Controlling the minimum direct gap of GeSnO4 (Cmmm) with the strain along [100] under uniaxial stress: a worked exercise

Exercise: find the strain along [100] under uniaxial stress for which the minimum direct gap of GeSnO4 (Cmmm) equals 2.61 eV to within 0.02 eV. We use HSE06@PBE, as implemented in GPAW. The geometries used here come from an earlier relaxation with PBEsol. The calculations are limited to the settings 0, +1.5, +3 and +4.5 %.

Step 1: run at 0 %. The value is 2.76 eV. The first setting lies at the end of the range. Its value is too high. So the search continues on the one side that is left, with +1.5 %. This gives 2.65 eV. That step was in the right direction, but too short. The next run is at +4.5 %. It yields 2.45 eV. The target lies between the results at +1.5 % and +4.5 %. So we try +3 %, which lies between them. It gives 2.55 eV. Look at the neighbouring settings +1.5 % and +3 %. Their results bracket 2.61 eV. Both miss the tolerance. The best available choice is +1.5 %, at 2.65 eV. Interpolating linearly gives an estimate of about +2.1 %.